This search looked among 12 crystals of space group P3m1 that contain tin for one with a Fermi velocity of 8.5 ×10⁵ m/s, within 0.3 ×10⁵ m/s, calculating one candidate after another with PBEsol in SIESTA.

For each candidate the mean nearest-neighbour distance was known from earlier calculations, as listed in the following table.

<table>
<tr><th>candidate</th><th>mean nearest-neighbour distance (Å)</th></tr>
<tr><td>InAgAuSn</td><td>2.8149</td></tr>
<tr><td>TiGeSnC</td><td>2.1917</td></tr>
<tr><td>Cu2AuSn</td><td>2.6072</td></tr>
<tr><td>InAuPtSn</td><td>2.7334</td></tr>
<tr><td>VSnPbC</td><td>2.2260</td></tr>
<tr><td>VInSnC</td><td>2.1481</td></tr>
<tr><td>GeSn2C</td><td>2.3402</td></tr>
<tr><td>VGeSnC</td><td>2.1355</td></tr>
<tr><td>TaSnPbC</td><td>2.3178</td></tr>
<tr><td>SiSnPbC</td><td>2.2394</td></tr>
<tr><td>InAuPdSn</td><td>2.7453</td></tr>
<tr><td>AuPd2Sn</td><td>2.7465</td></tr>
</table>

For crystals of space group P3m1 that contain tin, a larger mean nearest-neighbour distance had mostly gone with a higher Fermi velocity in earlier results, and this was used to decide which candidate to try. For TaSnPbC, the first candidate, the Fermi velocity came out as 4.2 ×10⁵ m/s. The result was too low. Next came InAuPtSn, with a larger mean nearest-neighbour distance of 2.7334 Å, which gave 8.7 ×10⁵ m/s. That result was within the tolerance, and the search among the crystals ended with this one.